**Setting the volume per atom of Cd3Sn3B2C2 (P-6m2) through the biaxial strain in the (0001) plane**

Calculations with SevenNet-l3i5, carried out in SevenNet, are used to find the biaxial strain in the (0001) plane at which Cd3Sn3B2C2 (P-6m2) has a volume per atom of 18.39 Å³, to within 0.03 Å³. At settings other than -0.8, 0, +0.8 and +1.6 %, no runs could be done.

The calculation at 0 % serves as a starting point and gives 18.24 Å³. The current result is too low, and stretching a crystal usually gives it more volume. This fixes the side on which the next setting is chosen. At +0.8 % the calculation gives 18.41 Å³. With this value the tolerance is met, and the search is complete.